**The lattice parameter b of MnFe6Co (Pmm2) as a function of pressure**

The question here is which pressure gives MnFe6Co (Pmm2) a lattice parameter b of 4.787 Å, within 0.004 Å, and we settled it with PBEsol calculations in VASP. The available runs are restricted to 0, 4, 8, 12 and 16 GPa, and intermediate settings were not computed.

The search began at 12 GPa, where the value is 4.806 Å. Given that pressure usually shortens the lattice parameters, a value that is too high points toward 16 GPa, and the run there gave 4.789 Å. This lies within the tolerance around the target of 4.787 Å, so the search ends after two runs.